This search determined the strain along [0001] under uniaxial stress at which the density of ZrGe2N4 (R3m) equalled 6.10 g/cm³ within 0.01 g/cm³, using PBEsol in GPAW. Calculations could be carried out only at -1.5, 0, +1.5 and +3 %.

Starting at 0 %, the calculation returned 6.14 g/cm³. The value so far was too high. Since stretching a crystal usually lowers its density, the next run used +1.5 %, which gave 6.09 g/cm³. This was within the tolerance, and the search ended.